## The biaxial strain in the (001) plane at which WO3 (ReO3 type) attains a chosen band gap

We next determine the biaxial strain in the (001) plane that gives WO3 (ReO3 type) a band gap of 0.568 eV, within 0.004 eV, through a series of rSCAN calculations in Quantum ESPRESSO 7.5. Before the calculations reported here, each structure was relaxed with PBEsol. Runs are available at -1.5, -0.75, 0, +0.75 and +1.5 % and at no other settings.

At −1.5 %, the starting point, the result is 0.611 eV. Because the first run was already at a limit of the range and came out too high, the remaining choices all fall on one side. −0.75 % was next in line and produced 0.609 eV. Since the previous step had not gone far enough, we moved further in the same direction, to 0 %, which gives 0.607 eV. We are closer now but not there yet, so we went on to +0.75 % and found 0.567 eV. This is within the tolerance of the target value, so the search ends here after four runs. By interpolation between the runs, the setting for exactly 0.568 eV is about +0.731 %.